# Choosing the strain along [0001] under uniaxial stress for a wanted density of Si2GeC (P3m1)

Question: at which strain along [0001] under uniaxial stress does the density of Si2GeC (P3m1) reach 4.048 g/cm³, within 0.004 g/cm³? Calculations with LDA in CP2K answer it. Settings are limited to -3.6, -2.4, -1.2 and 0 %.

A first run at 0 % yields 3.994 g/cm³. The value so far is too low. Since stretching a crystal usually lowers its density, the next run uses -2.4 %, which gives 4.046 g/cm³. With this result inside the tolerance, the search is complete.